The aim was to find the biaxial strain in the (001) plane for which the density of GeSnO4 (I4_1md) equals 6.059 g/cm³ to within 0.020 g/cm³. To this end, revPBE+D3 calculations were run with SIESTA. No runs can be carried out except at -1.5, 0, +1.5 and +3 %.

The starting point was 0 %, for which 6.199 g/cm³ was found. A value that is too high has been obtained up to this point. Since stretching a crystal usually lowers its density, the setting +3 % is selected next, and the result is 5.937 g/cm³. A linear estimate from the two most recent runs gives about +1.6 %. Since +1.5 % is the nearest available setting, it was used. The result was 6.068 g/cm³. This lies within the tolerance, and the search is ended.